To answer at which biaxial strain in the (0001) plane the isotopically pure lattice thermal conductivity at 300 K of AlCuO2 (R-3m) reaches 51.91 W/(m K) within 0.60 W/(m K), runs with PET-OMAD-S in UPET are carried out. Within this work, runs are possible at -0.5, 0, +0.5 and +1 % and at no other settings.

First, 0 % is tried, giving 48.16 W/(m K). This is too low, and a single run does not show which way to go, so a second run is made at -0.5 %. It gives 52.09 W/(m K). This is within the tolerance, so the search ends here.